Which of 12 crystals of space group P1 that contain sulfur has a density of 5.43 g/cm³, within 0.08 g/cm³? To find out, we calculate the density of one candidate after another with rev-vdW-DF2 in VASP.

To guide the choice, the table below gives the known mean atomic mass of every candidate.

```
candidate       mean atomic mass (u)
Si2Sb2Te3S3                    77.87
In4SeS3                        79.30
Bi3Sb3Te3Se4S2                117.00
GeSnS2                         63.86
Ge3SnSe4S4                     65.06
GeSn3Se4S4                     72.74
TaNbS4                         67.02
Ge4Sn4SeS7                     66.80
BiSbS4                         76.50
Si2Te3S                        78.50
BiSb5Te3Se4S2                 105.37
P8Se11S                        57.43
```

Since earlier results for crystals of space group P1 that contain sulfur show that a higher mean atomic mass mostly goes with a higher density, the mean atomic mass serves as a guide in this search.

A first calculation, for P8Se11S, yields 3.96 g/cm³.

That is below the target, so we choose In4SeS3, whose mean atomic mass of 79.30 u is higher. It gives 5.37 g/cm³.

It matches the target of 5.43 g/cm³ within the tolerance, and the search stops after two runs.